For SiH (P-3m1), the aim is to find the biaxial strain in the (0001) plane at which the minimum direct gap comes to 2.328 eV, within 0.010 eV, using r2SCAN calculations in Quantum ESPRESSO. Structural relaxation had already been done with r2SCAN+D3(BJ), and the calculations use those structures. Within this work, runs are possible at -3, -2, -1 and 0 % and at no other settings.

With -3 % as the first setting, the result is 2.522 eV. A value that is too high at an end of the range leaves just one direction to go. So the search moves to -1 %. This run gives 2.400 eV.

Linear estimation from the last two runs gives about +0.2 %. Of the available settings, 0 % lies nearest, and it yields 2.322 eV. With this value inside the tolerance, the search is complete after three runs.